# Finding the share of N replaced by C at which ScN (rock salt) reaches a target lattice parameter a

This part of the report searches for the share of N replaced by C that gives ScN (rock salt) a lattice parameter a of 4.689 Å, within 0.008 Å, based on calculations with PBE in VASP 6.6.1. Only the settings 0, 25, 50, 75 and 100 % were available for the runs.

The first run, at 25 %, gives 4.559 Å. Because the value is too low and the direction is not yet known, the next run was made at 75 %, and it gives 4.645 Å. The previous step went the right way without getting far enough, and so the next run at 100 %, further on, gives 4.687 Å. Since this result lies within the tolerance, the search was complete after three runs.

The table below lists all of the runs described above, in the order in which they were carried out.

| share replaced (%) | a (Å) |
|---|---|
| 25 | 4.559 |
| 75 | 4.645 |
| 100 | 4.687 |